To find where the lattice parameter b of BiSbTe3 (Cc) comes to 7.9354 Å, within 0.0100 Å, we vary the pressure and calculate each setting with PBE in VASP 6.6.1. We can compute the crystal only at 0, 0.5, 1 and 1.5 GPa.

The first run, at 0 GPa, gives 8.2200 Å. The current value is too high. It is known that pressure usually shortens the lattice parameters, so the search shifts to 0.5 GPa and finds 8.0913 Å. Fitting a straight line to the last two runs, we expect the target at about 1.11 GPa. The run at 1 GPa, the nearest setting, returns 8.0038 Å. A straight line through the last two runs reaches the target at about 1.39 GPa. The nearest available setting is 1.5 GPa, and it gives 7.9363 Å. That is within the tolerance, so the search stops here.

For reference, the table gathers all of these runs in the order they happened.

<table>
<tr><th>pressure (GPa)</th><th>b (Å)</th></tr>
<tr><td>0</td><td>8.2200</td></tr>
<tr><td>0.5</td><td>8.0913</td></tr>
<tr><td>1</td><td>8.0038</td></tr>
<tr><td>1.5</td><td>7.9363</td></tr>
</table>